Target: a volume per atom of 19.97 Å³, within 0.04 Å³, for In2CoAu (Cmmm). Setting varied: share of Co replaced by Cu. Method: PBEsol in SIESTA 5.4.2. No setting other than 0, 33.3, 66.7 and 100 % can be run.

A first calculation at 0 % returns 19.71 Å³. An extreme setting was tried first and returned a value below the target. The search continues on the one side left, with 33.3 %, which gives 19.95 Å³. This matches the target within the tolerance. The search ends here, after two runs.